The question is which pressure brings the lattice parameter b of Ni3Pd (Cmmm) to 4.2130 Å, with a tolerance of 0.0080 Å. It is answered with MEAM calculations in LAMMPS 22 Jul 2025. No runs can be made at settings other than 0, 4, 8 and 16 GPa.

The search begins at 8 GPa, which gives 4.2855 Å. The value so far is too high. Since pressure usually shortens the lattice parameters, the next setting is 16 GPa, which gives 4.2168 Å. The result lies close enough to the target of 4.2130 Å, so no further run is needed.